The task: among 9 crystals that contain magnesium, find one with a band gap of 2.98 eV, within 0.10 eV. Each candidate is calculated in turn with HSE06@PBE in GPAW 26.7.0. All structures come from an earlier relaxation with PBEsol. For every candidate, the mean atomic mass is known in advance:

```
candidate	structure	mean atomic mass (u)
MgPb2SeS2	P-3m1	97
Mg2Zn3CdO6	P31m	38
MgTa2O6	P-42_1m	54
Sr2MgWO6	P4/mcc	48
NaLaMg4P4	P2/m	38
MgBe2B2O6	Pnnm	15
MgPbSe2	R3m	97
MgZrAl2O6	P4/mmm	27
Mg4TeSe3	P-43m	58
```

A rule from earlier results applies to crystals that contain magnesium. Those with a higher mean atomic mass mostly have a smaller band gap. So the mean atomic mass guides the choice.

Candidate one is MgPb2SeS2. Its calculated band gap is 0.68 eV.

Too low. We move to a lower mean atomic mass and pick Mg4TeSe3 (58 u). The result is 2.95 eV.

Close enough. This is the crystal with a result near 2.98 eV, and no more candidates are needed.